Identifying a crystal with the required electron affinity among films that contain arsenic

This section describes a search among 9 films that contain arsenic for one whose electron affinity equals 3.74 eV, within 0.03 eV. Each candidate is calculated individually with LDA in PySCF. All calculations were performed on structures that had been relaxed beforehand with PBE.

For all candidates, the band gap has already been calculated. The values are collected below.

| candidate | crystal structure | film | band gap (eV) |
|---|---|---|---|
| AlInAs2(11-20) | R3m | 4.2 Å | 1.716 |
| Ga5Sb2As3(110) | – | 10 Å, Sb at the surface | 0.272 |
| AlIn2As2P(010) | Cm | 4.2 Å | 1.767 |
| Al5AsP4(11-20) | R3m | 7.9 Å | 1.314 |
| GaAs(110) | – | 10 Å, As at the surface | 0.779 |
| AlInSbAs(110) | P222_1 | 13.1 Å | 0.792 |
| Ga5As3P2(110) | – | 10 Å, P at the surface | 0.806 |
| InAs(110) | zinc blende | 13.1 Å | 0.398 |
| BAs(110) | zinc blende | 15.3 Å | 0.360 |

Previous calculations on films that contain arsenic show a tendency for the electron affinity to be smaller when the band gap is larger. This tendency informs the choice of the next candidate.

The first calculation is carried out for AlInSbAs(110) and yields an electron affinity of 4.30 eV. The value lies above the target. The search therefore moves to AlInAs2(11-20), whose band gap of 1.716 eV is larger, and obtains 3.94 eV. This is too high, so a crystal with a larger band gap is chosen next: AlIn2As2P(010), with a band gap of 1.767 eV. It gives 3.76 eV. This crystal is therefore the one sought, and the search ends after three runs.